The question here is which strain along [0001] under uniaxial stress sets the minimum direct gap of MgZnCdO3 (P3m1) to 0.957 eV, within 0.010 eV, and we answer it with G0W0@PBE calculations in ABINIT. Before these calculations, the crystal structures are relaxed with PBE. The available settings are 0, +1.5, +3 and +4.5 %, and no others.

A first calculation at 0 % gives 1.196 eV. A first result above the target at the outermost setting leaves only one direction open. The search therefore turns to +3 % and finds 1.049 eV. A straight line through the last two runs reaches the target at about +4.9 %. The nearest available setting is +4.5 %, and it gives 0.954 eV. With this value inside the tolerance, no further run is needed.

For reference, the table below collects every run from the preceding paragraphs in chronological order.

```
strain (%)  minimum direct gap (eV)
0                             1.196
3                             1.049
4.5                           0.954
```